**Matching a target estimated Vickers hardness within crystals of space group P31m**

Using PET-OMAD-S in UPET 0.3.1, we calculate the estimated Vickers hardness of 10 crystals of space group P31m one by one until one comes within 0.3 GPa of 7.0 GPa.

Here is the bulk modulus of each candidate, taken from earlier calculations.

```
candidate	bulk modulus (GPa)
Al6AsP2N3	112
GaIn5As6	54
GaIn5N6	137
Al2Ga3InSb6	49
Al6As2PN3	106
In6Sb3AsP2	49
Al5BN6	216
GaIn5P6	66
Al2GaIn3N6	156
Al6P5N	94
```

Earlier results for crystals of space group P31m show that those with a higher bulk modulus mostly have a higher estimated Vickers hardness. We use that to pick the next candidate. The first candidate is Al2GaIn3N6, and its estimated Vickers hardness comes out as 10.4 GPa. The result is above the target, so we move to a lower bulk modulus and try Al6AsP2N3, at 112 GPa. It gives 6.9 GPa. This is close enough to the target of 7.0 GPa, so the search ends with this crystal after two runs.